### Tuning the electron affinity of GaSe (single layer) by biaxial strain in its plane

This search determines the biaxial strain in its plane that gives GaSe (single layer) an electron affinity of 3.447 eV within 0.020 eV. Each run is a PBE0@PBE calculation in GPAW 26.7.0. The crystal structures were relaxed with r2SCAN before these calculations. No runs can be made at settings other than 0, +0.75, +1.5 and +2.25 %.

A first run at 0 % yields 3.127 eV.

Starting from an extreme setting gave a value that is too low. That leaves settings on one side only, and the next run, with +1.5 %, gives 3.438 eV.

This meets the target within the tolerance. The search ends after two runs.